Goal: among 9 crystals of space group Amm2, one with a net spin moment per atom of 1.153 μB, within 0.060 μB. The net spin moment per atom is calculated per candidate with r2SCAN in the unnamed plane-wave code. Structure relaxation was done separately, with PBEsol, before these runs.

The table below lists the density of states near the Fermi level of each candidate from earlier calculations.

```json
[
  {"candidate": "Co3PtSi4", "DOS within 0.2 eV of the Fermi level (states/eV per atom)": 0.302},
  {"candidate": "Fe3NiSi2", "DOS within 0.2 eV of the Fermi level (states/eV per atom)": 0.426},
  {"candidate": "NbMnB2", "DOS within 0.2 eV of the Fermi level (states/eV per atom)": 0.290},
  {"candidate": "Ta2Cr3CN4", "DOS within 0.2 eV of the Fermi level (states/eV per atom)": 0.308},
  {"candidate": "Fe3CoCuPd", "DOS within 0.2 eV of the Fermi level (states/eV per atom)": 0.600},
  {"candidate": "VMnB2", "DOS within 0.2 eV of the Fermi level (states/eV per atom)": 0.388},
  {"candidate": "GdY5", "DOS within 0.2 eV of the Fermi level (states/eV per atom)": 0.832},
  {"candidate": "Fe3CoAuPd", "DOS within 0.2 eV of the Fermi level (states/eV per atom)": 0.584},
  {"candidate": "FeNiB2", "DOS within 0.2 eV of the Fermi level (states/eV per atom)": 0.263}
]
```

Earlier results for crystals of space group Amm2 suggest a rule. Those with a higher density of states near the Fermi level mostly show a larger net spin moment per atom, and this steers the choice.

First we calculate Co3PtSi4: the net spin moment per atom is 0.245 μB. This is too low, so the next candidate has a higher density of states near the Fermi level: Fe3CoAuPd, with 0.584 states/eV per atom. It gives 1.823 μB. The last two results, joined by a straight line, point to a density of states near the Fermi level near 0.464 states/eV per atom. Running Fe3NiSi2, whose density of states near the Fermi level of 0.426 states/eV per atom is the nearest among those left, gives 1.065 μB. This search ends after three runs with no match for the target of 1.153 μB. By the search rule, the density of states near the Fermi level of the wanted crystal should lie between 0.426 states/eV per atom and 0.584 states/eV per atom. No candidate left on the list has a density of states near the Fermi level there. The best result so far was that of Fe3NiSi2, at 1.065 μB.